# Target mean nearest-neighbour distance of K5AuAs2 (P6_3/mmc) and the biaxial strain in the (10-10) plane that yields it

We search for the biaxial strain in the (10-10) plane at which the mean nearest-neighbour distance of K5AuAs2 (P6_3/mmc) reaches 3.0385 Å within 0.0020 Å, using CHGNet 0.3.0 calculations in the chgnet package. The available settings are limited to -0.8, 0, +0.8 and +1.6 %.

The first run, at +0.8 %, gives 3.0465 Å. We know that stretching a crystal usually moves its atoms apart. As the present value is too high, the search continues with -0.8 % and obtains 3.0242 Å. A linear estimate from the last two runs places the target near +0.23 %. We run the closest available setting, 0 %, and obtain 3.0390 Å. The result meets the target of 3.0385 Å within the tolerance, so the search stops after three runs.